**Adjustment of pressure to obtain a prescribed minimum direct gap for SeC (Pnma)**

It is to be determined at which pressure the minimum direct gap of SeC (Pnma) reaches 2.43 eV, within 0.04 eV. This is answered by calculations with r2SCAN+D3(BJ) in the unnamed code. Calculations can be performed only at 0, 0.5, 1 and 1.5 GPa.

The first run is made at 0.5 GPa and gives 2.51 eV.

With the value too high and the direction unknown, the next run is placed at 1 GPa, where 2.32 eV is found. A setting within the tolerance is not found. The results for the adjacent settings 0.5 GPa and 1 GPa lie on either side of the target of 2.43 eV, each outside the tolerance. Of the two, 0.5 GPa is closer, at 2.51 eV. The target is estimated to be reached at about 0.71 GPa by a straight line between them.